Using PBE in Quantum ESPRESSO, we search for the pressure that brings the lattice parameter a of In (I4/mmm) to 3.187 Å, accepting any result within 0.010 Å. Only the settings 0, 2, 4 and 8 GPa are available for runs.

At 0 GPa, the starting point, the result is 3.458 Å. Our current value was too high. Physics helps here: pressure usually shortens the lattice parameters. That fixes the side of the next setting, 2 GPa, and the run there gave 3.399 Å. The last two runs define a straight line that crosses the target at about 9.2 GPa. At 8 GPa, the closest setting we can use, the result is 3.186 Å. This lies close enough to the target value of 3.187 Å, so no further runs are needed.